For Al2GaAs3 (Imm2), we searched for the pressure that brings the lattice parameter b to 11.884 Å, allowing a deviation of 0.010 Å, using PBEsol as implemented in SIESTA 5.4.2. Runs are available at 0, 1.5, 3, 4.5 and 6 GPa and at no other settings.

At 3 GPa, the starting point, the result is 11.953 Å. The value so far is too high. Since pressure usually shortens the lattice parameters, the next run moved to 6 GPa, which gave 11.818 Å. Following a straight line through the two most recent runs, we expect the target around 4.5 GPa. At 4.5 GPa, the nearest available setting, we obtain 11.882 Å. This meets the target of 11.884 Å within the tolerance, which concludes the search.